This section asks what share of As replaced by Sb brings the density of AlTlAsP (P3m1) to 5.775 g/cm³. A tolerance of 0.009 g/cm³ applies, and the calculations use PBEsol in VASP. Calculations are available only at 0, 25, 50, 75 and 100 %.

A first run at 0 % gives 5.640 g/cm³.

The first run used an extreme setting, and its value was too low. Only settings on one side therefore remain. The next run uses 50 %. It gives 5.720 g/cm³.

A linear estimate based on the two most recent runs gives about 84 %. The nearest setting available is 75 %, and the result there is 5.757 g/cm³.

Since the last step fell short, the setting is pushed further to 100 %. The result is 5.800 g/cm³.

Between 75 % and 100 % there is no further setting to try. The target of 5.775 g/cm³ lies between their results, yet both miss the tolerance. The nearer result, 5.757 g/cm³, belongs to 75 %. A linear estimate puts the crossing at about 85 %.